Which of 13 crystals of space group Cmmm has a density of states near the Fermi level of 0.24 states/eV per atom, within 0.01 states/eV per atom? To answer this, HSE06 calculations are run in the unnamed code on one candidate after another.

The table below lists the candidates together with their mean atomic mass, which is already known.

| candidate | mean atomic mass (u) |
|---|---|
| ZrHf2N | 116 |
| Zr4CN3 | 52 |
| Al7Ru | 36 |
| Ta2CuRu | 132 |
| Ba3Ni | 118 |
| Al3Ir5 | 130 |
| Ba3Co | 118 |
| Hf2TiN | 105 |
| ZrTa3C4 | 85 |
| Nb2CuRu | 88 |
| ZrNb3C4 | 52 |
| TaWMo4 | 125 |
| AlMoO4 | 31 |

For crystals of space group Cmmm, it is known from earlier results that the mean atomic mass and the density of states near the Fermi level mostly rise together: those with a higher mean atomic mass tend to have a higher density of states near the Fermi level. This served as a guide in choosing.

The search begins with Ta2CuRu, for which the calculation gives 0.47 states/eV per atom. With the result too high, ZrTa3C4 is chosen next for its lower mean atomic mass of 85 u. It gives 0.24 states/eV per atom. With this result the search is complete: this crystal is the one that was looked for, and it took two runs to find it.